This section searches 12 crystals that contain titanium for one with a volume per atom of 9.98 Å³. A deviation of 0.20 Å³ is allowed. Each candidate is calculated separately with r2SCAN in the unnamed code.

The table below shows the known mean atomic mass of each candidate.

| candidate | structure | mean atomic mass (u) |
|---|---|---|
| Ti5Nb2N7 | C2/m | 37 |
| TiB2 | I4_1/amd | 23 |
| TiZnCO | R3m | 35 |
| Zr2TiPtSi4 | Pm | 67 |
| Mg4TiSiO8 | F-43m | 22 |
| TiTaC2 | R3m | 63 |
| TiIrWMo | F-43m | 130 |
| BaTiO3 | P6_3/mmc | 47 |
| TiTa2Nb2N5 | I4/mmm | 67 |
| SrTi2PbO6 | Pmn2_1 | 49 |
| TiMo7 | P4/mmm | 90 |
| ZrTiWSi6 | P2 | 55 |

We use a trend to guide the search. For crystals that contain titanium, earlier results link a higher mean atomic mass to a larger volume per atom in most cases. The search begins with TiMo7. Its volume per atom is 15.60 Å³. Since the value is too high, the search moves to a lower mean atomic mass. The next candidate is Mg4TiSiO8, with 22 u. It gives 9.95 Å³. This crystal meets the target. No further candidates need to be checked.